**Films that contain phosphorus: locating a crystal by its work function**

The aim is to find, among 12 films that contain phosphorus, one with a work function of 4.130 eV (tolerance 0.070 eV). Each candidate is calculated in turn with PBEsol in VASP.

Known mean nearest-neighbour distances from earlier calculations, per candidate:

```
candidate	crystal structure	film	mean nearest-neighbour distance (Å)
B2PN(11-20)	R3m	4.3 Å	1.6099
AlP(11-20)	NiAs type	5.4 Å	2.3946
GdP(001)	rock salt	8.5 Å	2.7918
BeSiP2(11-20)	R3m	5.4 Å	2.1465
Hf3PCN(001)	–	14 Å, P at the surface	2.2420
In2SbP(100)	–	12 Å, P at the surface	2.8070
AsP(11-20)	R3m	16.3 Å	2.3515
NiP(010)	Pbca	10.3 Å	2.2034
SrMn2P2(11-20)	P-3m1	3.8 Å	2.3703
CaPd2AsP(100)	–	9 Å, P at the surface	2.4851
LaFe2BiP(101)	–	7 Å, Bi at the surface	2.4184
HfCu2P2(0001)	P-3m1	12.1 Å	2.3116
```

Previous results for films that contain phosphorus say that a larger mean nearest-neighbour distance mostly means a smaller work function, at least within this group. The search relies on that.

1. NiP(010) first: 5.133 eV.
2. Too high, so next a crystal with a larger mean nearest-neighbour distance: GdP(001) (2.7918 Å), which gives 3.861 eV.
3. Since the value is too low, a smaller mean nearest-neighbour distance is needed. CaPd2AsP(100), with 2.4851 Å, gives 4.081 eV.

That is close enough to 4.130 eV to be within the tolerance, so this crystal is the one sought.